## Identifying one of the films that contain zinc with a specified ionisation energy

Among 8 films that contain zinc, a crystal with an ionisation energy of 5.68 eV is sought, within a tolerance of 0.06 eV. Each candidate is calculated in turn, with PW91 in SIESTA. The structures used here are those obtained from a relaxation with PBEsol. The candidates and their band gap, as obtained in earlier calculations, are as follows.

```json
[
  {"candidate": "MgZnCd2S4(11-20)", "crystal structure": "P3m1", "film": "6.0 Å", "band gap (eV)": 2.6},
  {"candidate": "VZn2BAs4(100)", "crystal structure": "I-4", "film": "5.3 Å", "band gap (eV)": 0.3},
  {"candidate": "V2Zn2O7(110)", "crystal structure": "C2/m", "film": "15.1 Å", "band gap (eV)": 2.2},
  {"candidate": "Mg2Zn3Se2S3(11-20)", "crystal structure": "R3m", "film": "3.9 Å", "band gap (eV)": 3.3},
  {"candidate": "ScZnInO4(11-20)", "crystal structure": "R3m", "film": "6.8 Å", "band gap (eV)": 2.0},
  {"candidate": "MgZnO2(100)", "crystal structure": "Pmn2_1", "film": "9.8 Å", "band gap (eV)": 2.3},
  {"candidate": "K4ZnAsP(11-20)", "crystal structure": "R3m", "film": "14.1 Å", "band gap (eV)": 0.5},
  {"candidate": "ZnSnSbAs(11-20)", "crystal structure": "R3m", "film": "4.3 Å", "band gap (eV)": 0.7}
]
```

For films that contain zinc, previous results indicate that the ionisation energy is mostly higher when the band gap is larger. This is used to order the candidates. First, K4ZnAsP(11-20) was calculated, giving 2.37 eV. The value lies below the target. The next calculation was for Mg2Zn3Se2S3(11-20), which has a larger band gap (3.3 eV), and the result was 6.18 eV. Drawing a straight line through the previous two results pointed to a band gap of about 2.9 eV. Among those left, MgZnCd2S4(11-20) (2.6 eV) was closest. Its result was 6.12 eV. Too high. Following the rule of thumb, MgZnO2(100) was chosen next for its smaller band gap of 2.3 eV, and it gave 5.70 eV. This identifies the crystal in question, and no further candidates were examined.